Finding the strain along [111] under uniaxial stress at which Ge (diamond) reaches a set density

Aim of these runs: find the strain along [111] under uniaxial stress at which the density of Ge (diamond) comes to 5.405 g/cm³ within 0.006 g/cm³. Method: LDA, program: CP2K 2026.2. The settings available to me are 0, +1, +2 and +3 %, and no others.

At 0 % the first run gives 5.524 g/cm³.

Stretching a crystal usually lowers its density. With the current value too high, that points me to +1 %, and the run there gives 5.485 g/cm³.

Drawing a straight line through the last two results, I expect the target near +3.1 %. I run the closest setting, +3 %, and get 5.401 g/cm³.

The result matches the target of 5.405 g/cm³ closely enough, so I end the search.